Crystals with the spinel structure: selection by volume per atom

One of 10 crystals with the spinel structure is to be found whose volume per atom is 9.142 Å³, to within 0.500 Å³. PET-MAD-S 1.6 calculations in UPET treat one candidate at a time. Known beforehand is the mean atomic mass of every candidate:

| candidate | mean atomic mass (u) |
|---|---|
| Na2WO4 | 41.97 |
| Ge2SiN4 | 32.77 |
| MgSc2S4 | 34.64 |
| CoNi2S4 | 43.51 |
| MgAl2O4 | 20.32 |
| In2CdSe4 | 93.99 |
| Ga2CdO4 | 45.12 |
| MgIn2O4 | 45.42 |
| MgGa2O4 | 32.54 |
| MgIn2S4 | 54.60 |

Earlier results for crystals with the spinel structure show that those with a higher mean atomic mass mostly have a larger volume per atom. This guides the choice. Starting with MgIn2O4, the calculation gives 12.749 Å³. To lower the result, the next crystal has a lower mean atomic mass: MgSc2S4, 34.64 u, giving 21.646 Å³. Against the rule of thumb, the result for MgSc2S4 lies further from the target. Mean atomic mass alone does not decide the outcome, and the search goes on. To lower the result, the next crystal has a lower mean atomic mass: MgAl2O4, 20.32 u, giving 9.409 Å³. This crystal meets the target 9.142 Å³, and the search ends.